Screening of crystals that contain antimony for a given mean nearest-neighbour distance

The question is which of 9 crystals that contain antimony has a mean nearest-neighbour distance of 2.657 Å, within 0.020 Å. The mean nearest-neighbour distance is calculated for one candidate at a time with PBEsol in CP2K 2026.2. The mean atomic mass is already known for each candidate and is listed in the following table.

```
candidate     structure  mean atomic mass (u)
Al2In2SbAsP2         Pm                 67.78
Ba4BiSb            Cmcm                146.68
Bi2Sb2P3Br3          Cm                 99.41
GaSb2As2P          Imm2                 82.34
BiSbAs2O10          P-1                 45.76
Ga7Sb3As2P2          P1                 76.08
HfPbSbN            P3m1                130.36
AlIn3Sb2PN         Pmm2                 82.49
KSbSO2             P4mm                 44.98
```

Among crystals that contain antimony, earlier results indicate that a higher mean atomic mass mostly goes with a larger mean nearest-neighbour distance. The search uses this as a guide.

The first crystal taken up is BiSbAs2O10, and its mean nearest-neighbour distance is found to be 1.815 Å.

Since the value falls short of the target, the next candidate should have a higher mean atomic mass. The calculation for Bi2Sb2P3Br3, whose mean atomic mass is 99.41 u, gives 2.651 Å.

This satisfies the tolerance, so the crystal is the one sought. The search required two runs in total.